### Searching crystals of three elements for a target Debye temperature

We look for a Debye temperature of 480 K, within 10 K, among 11 crystals of three elements. Each candidate is calculated in turn with PET-OMAD-S in UPET.

From previous calculations, the mean nearest-neighbour distances of the candidates are:

| candidate | structure | mean nearest-neighbour distance (Å) |
|---|---|---|
| Cd4TeSe3 | P-43m | 2.664 |
| Y3TlC | Pm-3m | 2.631 |
| TlCuTe2 | I-42d | 2.638 |
| HfTaC2 | P-3m1 | 2.284 |
| InBSb2 | P3m1 | 2.426 |
| Ga5SbAs4 | Imm2 | 2.469 |
| In2CS | P3m1 | 2.276 |
| In2B3P5 | Imm2 | 2.098 |
| ScNbO4 | P2/c | 1.942 |
| SrMg2Si2 | P-3m1 | 2.807 |
| Ca3CdHg2 | P-3m1 | 3.200 |

Earlier results for crystals of three elements show that those with a larger mean nearest-neighbour distance mostly have a lower Debye temperature. This guides the choice of the next candidate. Candidate 1 is Ga5SbAs4. The calculation gives 298 K. Since the value lies below the target, we take ScNbO4, whose mean nearest-neighbour distance is smaller at 1.942 Å. Its result is 524 K. The linear estimate from the last two results is a mean nearest-neighbour distance of about 2.045 Å. The closest remaining candidate is In2B3P5 (2.098 Å). It gives 504 K. Through the last two results a straight line suggests a mean nearest-neighbour distance near 2.285 Å. HfTaC2, at 2.284 Å, is the nearest of the remaining candidates and gives 485 K. The result is within the tolerance. This is the crystal we were searching for.